Tuning the volume per atom of WS2 (P6_3/mmc) by strain along [11-20] under uniaxial stress

This study addressed the strain along [11-20] under uniaxial stress required for a volume per atom of 17.132 Å³ in WS2 (P6_3/mmc), within 0.030 Å³. The volume per atom was calculated with PBE+D3(BJ) using GPAW. Only the settings -2.4, -1.2, 0, +1.2 and +2.4 % were available for the calculations.

A first calculation was performed at 0 % and yielded 17.399 Å³. The result was too high, so the next setting was taken on the side indicated by the relation that stretching a crystal usually gives it more volume. -2.4 % was then calculated, giving 17.114 Å³. This value fell within the tolerance, so the search was concluded after two runs.